Adjusting the mean nearest-neighbour distance of Ta2VW3C6 (Cm) by biaxial strain in the (010) plane

Using PBEsol in GPAW, we look for the biaxial strain in the (010) plane at which Ta2VW3C6 (Cm) reaches a mean nearest-neighbour distance of 2.1544 Å, allowing a deviation of 0.0010 Å. Runs exist for -3, -2, -1 and 0 % and for no other settings, so the question has to be answered on this grid.

At 0 %, the starting point, the result is 2.1780 Å. Our current result is too high. We know from physics that stretching a crystal usually moves its atoms apart. This points to −2 % as the next setting, and the calculation gives 2.1620 Å.

A linear estimate based on the last two runs places the target at roughly −3.0 %. At −3 %, the closest setting we can use, the result is 2.1546 Å. Since this lies within the tolerance, no further runs are needed. In total the search took three runs.